### Search among crystals that contain potassium for a set minimum direct gap

There are 14 crystals that contain potassium. We need one with a minimum direct gap of 1.35 eV within 0.20 eV. Each candidate is run separately with mBJ in VASP. The input structures had already been relaxed using PBEsol.

Candidates and their known mean atomic mass:

```json
[
  {"candidate": "KLiTaNbO6", "structure": "R3", "mean atomic mass (u)": 41.59},
  {"candidate": "K2BiPCO7", "structure": "P2_1/m", "mean atomic mass (u)": 36.85},
  {"candidate": "KCdAs", "structure": "P4/nmm", "mean atomic mass (u)": 75.48},
  {"candidate": "K5SnAs3", "structure": "P2_1/c", "mean atomic mass (u)": 59.89},
  {"candidate": "KTi2BiO6", "structure": "P4/mmm", "mean atomic mass (u)": 43.98},
  {"candidate": "KSbO3", "structure": "R-3", "mean atomic mass (u)": 41.77},
  {"candidate": "KRhO2", "structure": "R-3m", "mean atomic mass (u)": 43.50},
  {"candidate": "KNaMgF4", "structure": "I4mm", "mean atomic mass (u)": 23.20},
  {"candidate": "KHf2BiO6", "structure": "Amm2", "mean atomic mass (u)": 70.11},
  {"candidate": "KScHf2O6", "structure": "Amm2", "mean atomic mass (u)": 53.70},
  {"candidate": "KNaI2O8", "structure": "R-3m", "mean atomic mass (u)": 36.99},
  {"candidate": "KCdP", "structure": "P4/nmm", "mean atomic mass (u)": 60.83},
  {"candidate": "K2GaInSe4", "structure": "I-42m", "mean atomic mass (u)": 72.33},
  {"candidate": "KYS2", "structure": "R-3m", "mean atomic mass (u)": 48.03}
]
```

The choice follows a trend seen in earlier results. For crystals that contain potassium, those with a higher mean atomic mass mostly have a smaller minimum direct gap.

We start with KNaMgF4. Result: 10.81 eV. Too high. Next is a crystal with a higher mean atomic mass: K2GaInSe4, at 72.33 u. It gives 3.08 eV. Too high. We choose KCdAs, with a higher mean atomic mass of 75.48 u. It gives 1.45 eV. This is the crystal that was looked for. The search ends after three runs.